Target: a volume per atom of 16.5 Å³ ± 0.2 Å³ for SiGeO4 (Imm2), by adjusting the pressure. Calculations: r2SCAN, VASP 6.6.1. Runs are only possible at the settings 0, 2.5, 5 and 7.5 GPa.

We start at 0 GPa and obtain 18.8 Å³. So far the result is too high. It is known that pressure lowers the volume per atom, so 2.5 GPa is the next setting to try. It gives 17.6 Å³. A straight line through the last two runs reaches the target at about 4.8 GPa. The nearest available setting is 5 GPa, which gives 16.4 Å³. This matches the target of 16.5 Å³ within tolerance. The search stops after three runs.